Screening crystals that contain zinc for a given effective hole mass

An effective hole mass of 0.23 mₑ, within 0.02 mₑ, is the target. The 8 candidates are crystals that contain zinc, and each is calculated individually with HSE06 in the unnamed code. The band gap of each candidate is known from earlier calculations. The following table lists these values.

```
candidate     structure  band gap (eV)
ZnSnSbP              Cc           0.88
MgZnSe2             R3m           2.69
Ba3ZnP2O         P4/mmm           1.21
Zn2Sn2SbP3           C2           1.06
Zn2Sn2Sb3P           C2           0.58
ZnCd2O3          Cmc2_1           1.42
ZnO              P6_3mc           2.40
ZnTe        zinc blende           2.15
```

The choice of candidates rests on earlier results for crystals that contain zinc. In these, the effective hole mass is mostly larger where the band gap is larger.

The first candidate is MgZnSe2. Its effective hole mass comes out as 0.42 mₑ.

Since the result is too high, ZnTe is chosen next for its smaller band gap of 2.15 eV. It yields 0.23 mₑ.

The target was 0.23 mₑ, and this result lies within the tolerance. This crystal is therefore the one that was sought.